This brief records a search among 11 crystals of four elements for an effective hole mass of 0.722 mₑ (tolerance 0.030 mₑ). Each candidate is calculated in turn with VASP at the r2SCAN level.

Previous calculations give the following band gaps for the candidates.

```json
[
  {"candidate": "AlB3P2N2 (Imm2)", "band gap (eV)": 1.199},
  {"candidate": "SrCaTi2O6 (Cmmm)", "band gap (eV)": 2.313},
  {"candidate": "Hf2SnPbO6 (Amm2)", "band gap (eV)": 2.711},
  {"candidate": "CsSnBrCl2 (P4/mmm)", "band gap (eV)": 0.704},
  {"candidate": "AlIn3AsP3 (Cm)", "band gap (eV)": 1.391},
  {"candidate": "MgZnCdS3 (P3m1)", "band gap (eV)": 2.264},
  {"candidate": "Mg5TeSe3S (Cm)", "band gap (eV)": 2.176},
  {"candidate": "CaTi2SnO6 (P4mm)", "band gap (eV)": 1.311},
  {"candidate": "Sc3AlGa3N7 (Cm)", "band gap (eV)": 1.563},
  {"candidate": "GaCd2AuS4 (I-42m)", "band gap (eV)": 0.770},
  {"candidate": "GeBi2Te2S2 (Cm)", "band gap (eV)": 0.374}
]
```

Among crystals of four elements, a larger band gap has in earlier results mostly gone together with a larger effective hole mass. The search makes use of this tendency.

The first result, for Sc3AlGa3N7, is 0.475 mₑ. Being too low, the last result points to a larger band gap. Mg5TeSe3S, with 2.176 eV, is calculated next and gives 0.715 mₑ. This is the crystal that was sought, and the search ends here.